At which share of Na replaced by K does the lattice parameter a of NaH (rock salt) come to 5.293 Å, within 0.040 Å? We answer this with PET-OMAD-S runs in UPET. The setup allows runs at 0, 25, 50, 75 and 100 % and at no other settings.

At 100 % the calculation returns 5.607 Å. At the extreme setting tried first, the value is too high, so only one direction is open. The next run takes 50 % and returns 5.267 Å.

This meets the target of 5.293 Å, so no further runs are needed. For exactly 5.293 Å, interpolation between runs suggests about 53.8 %.